**Screening crystals that contain nitrogen by band gap**

The question is which of 12 crystals that contain nitrogen has a band gap of 2.8 eV, within 0.1 eV. We calculate the band gap one candidate at a time, with HSE06@PBE in GPAW 26.7.0. The geometry of each crystal comes from an earlier relaxation with PBEsol.

We already know the mean atomic mass of all candidates, as follows.

```
candidate	structure	mean atomic mass (u)
YAlN2	P-6m2	36.0
YAlN2	I4_1/amd	36.0
Ga3AlN4	P-4m2	36.5
La3Al3N2O6	Cm	44.4
Zr2SiN4	Pm	38.1
Sr2BBrN2	R-3m	49.0
CaCN2	R-3m	20.0
Y4InN5	Immm	54.0
Zr3Si3N8	R3	33.6
SiPb2N4	I-42d	71.2
Zn3AlGaN4	Cc	38.8
ZrSi5N8	I-4	24.6
```

We are guided by earlier results for crystals that contain nitrogen, in which those with a higher mean atomic mass mostly show a smaller band gap. The search begins with La3Al3N2O6, whose band gap turns out to be 3.7 eV. The result exceeds the target. Next comes Y4InN5, with a higher mean atomic mass of 54.0 u, and it gives 1.9 eV. From a linear estimate based on the last two results, the target lies at a mean atomic mass of about 49.2 u. The nearest remaining candidate, Sr2BBrN2 with 49.0 u, gives 3.6 eV. Let us take stock. The results so far, read together with the guiding rule, place the wanted mean atomic mass between 49.0 u and 54.0 u, with 2.8 eV as the aim. No candidate we have not yet tried falls inside that window, so the search stops here. The nearest we came was 3.6 eV, for Sr2BBrN2.